**Searching crystals that contain barium for a chosen formation energy**

Here the question is which of 10 crystals that contain barium reaches a formation energy of -1.58 eV/atom, within 0.09 eV/atom. The candidates are calculated with PW91 in SIESTA, one at a time. The following table shows the mean nearest-neighbour distance of the candidates, as found in earlier calculations.

```
candidate            mean nearest-neighbour distance (Å)
BaAl2 (cubic Laves)                                3.191
BaCu2O2 (I4/mmm)                                   2.373
BaPb3S2O10 (Cm)                                    1.834
Ba2TiPbO6 (Fm-3m)                                  2.202
BaSbBr (Fdd2)                                      3.165
Ba2LaTaO6 (R-3)                                    2.197
BaSrHf2O6 (Imm2)                                   2.211
Ba2TiTaO6 (P4/mmm)                                 2.188
Ba2ZrSnO6 (Fm-3m)                                  2.277
BaCaTi2O6 (P4/mmm)                                 2.137
```

Among crystals that contain barium, earlier results show a general pattern: where the mean nearest-neighbour distance is larger, the formation energy is mostly higher as well. This helps guide the search.

Our first choice is BaAl2, and its formation energy turns out to be -0.31 eV/atom. This is above the target. A smaller mean nearest-neighbour distance should help. BaCu2O2 has a mean nearest-neighbour distance of 2.373 Å, and its result is -1.10 eV/atom. A straight line through the last two results puts the target at a mean nearest-neighbour distance of about 1.876 Å. Of the remaining candidates, BaPb3S2O10 comes nearest, with 1.834 Å, and gives -1.58 eV/atom. With this result the search ends: this crystal is the one that was looked for.